The goal here is to find, among 13 crystals of space group P3m1, one with a maximum zone-centre phonon frequency without LO shift of 563 cm⁻¹, within 20 cm⁻¹. Candidates were calculated one after another with MACE-MPA-0 in MACE 0.3.16. Below, each candidate is listed with its mean nearest-neighbour distance as found in earlier calculations.

| candidate | mean nearest-neighbour distance (Å) |
|---|---|
| Zn2SeO | 2.1540 |
| ZrTaNb4N6 | 2.2346 |
| TiSnPbC | 2.4193 |
| YScTi2O6 | 2.1661 |
| Al3In2BN6 | 1.8536 |
| ZnBeTe2 | 2.5246 |
| Al2Ga6SbAs7 | 2.4937 |
| Al3CoAg2 | 2.6007 |
| Ga3AlN4 | 1.9404 |
| LiInSe2 | 2.5574 |
| Ti3Nb3C4 | 2.1357 |
| Si5Pb | 2.4186 |
| HfNbN | 2.2127 |

Earlier data on crystals of space group P3m1 point the way here. Those with a larger mean nearest-neighbour distance mostly show a lower maximum zone-centre phonon frequency without LO shift. The first candidate is Al2Ga6SbAs7, whose maximum zone-centre phonon frequency without LO shift comes out at 330 cm⁻¹. The value falls short, which points to a crystal with a smaller mean nearest-neighbour distance. Next is ZrTaNb4N6 (2.2346 Å), giving 552 cm⁻¹. That matches the target of 563 cm⁻¹, and the search ends with this crystal.